# Biaxial strain in the (0001) plane as a control parameter for the maximum zone-centre phonon frequency without LO shift of WC (WC type)

Calculations with PBEsol in GPAW 26.7.0 are used to find the biaxial strain in the (0001) plane at which the maximum zone-centre phonon frequency without LO shift of WC (WC type) is 600.3 cm⁻¹, within 2.0 cm⁻¹. The set of settings at which runs are possible is limited to 0, +1, +2 and +3 %.

The first run, at +3 %, gives 587.0 cm⁻¹. The search began at an extreme of the available settings. The value obtained there was too low, which leaves only settings on one side. Of these, +2 % is taken next and gives 600.1 cm⁻¹. The result is within the tolerance, so the search is complete after two runs.